Selection of a crystal with a target Fermi velocity from crystals that contain mercury

To find which of 9 crystals that contain mercury has a Fermi velocity of 6.704 ×10⁵ m/s within 0.090 ×10⁵ m/s, calculations with MS2 in VASP 6.6.1 were carried out candidate by candidate. Before the present calculations, all structures had been relaxed using PBEsol.

For all candidates, the mean atomic mass is known in advance, as listed below.

| candidate | structure | mean atomic mass (u) |
|---|---|---|
| ZnHgSeO | P3m1 | 90.2 |
| NiCu2Hg | P4/mmm | 96.6 |
| HgSe | rock salt | 139.8 |
| ZnCrFeHg | P4mm | 93.5 |
| InHgO | P4/mmm | 110.5 |
| Hg2AsI | R-3m | 150.8 |
| CoHgSeO | P3m1 | 88.6 |
| Hg2TeS | R-3m | 140.2 |
| AgHg2N | P4/mmm | 130.8 |

Among crystals that contain mercury, a higher mean atomic mass has been found in earlier results to go mostly with a higher Fermi velocity, and the choice of candidates was guided accordingly.

A value of 4.404 ×10⁵ m/s was obtained for the first candidate, ZnCrFeHg. As the value fell short of the target, HgSe, whose mean atomic mass is higher at 139.8 u, was calculated next and gave 6.644 ×10⁵ m/s. This crystal was therefore identified as the one sought, after two runs.